## Pressure as a control on the volume per atom of ZnS (R3m)

The aim here is to find the pressure at which ZnS (R3m) attains a volume per atom of 17.630 Å³, to within 0.200 Å³. The volume per atom is computed with PBE+D3(BJ) in VASP 6.6.1. It should be kept in mind that the calculations were restricted to 0, 3, 6 and 12 GPa.

At 0 GPa, the initial run returns 19.445 Å³.

The current value is too high, and the physics offers a clear guide here: pressure lowers the volume per atom. Following this, the search turns to 6 GPa, where the value is 18.176 Å³.

That moved toward the target without reaching it. Continuing in the same direction to 12 GPa gives 17.241 Å³.

The search ends without a suitable setting. The target, 17.630 Å³, falls between the results for 6 GPa and 12 GPa, two adjacent settings, and neither lies within the tolerance. The nearer result is that of 12 GPa, at 17.241 Å³. Interpolating linearly between them suggests the target would be reached near 9.5 GPa.

The runs discussed so far are gathered below, arranged in the sequence in which they were performed.

```
pressure (GPa)  volume per atom (Å³)
0                             19.445
6                             18.176
12                            17.241
```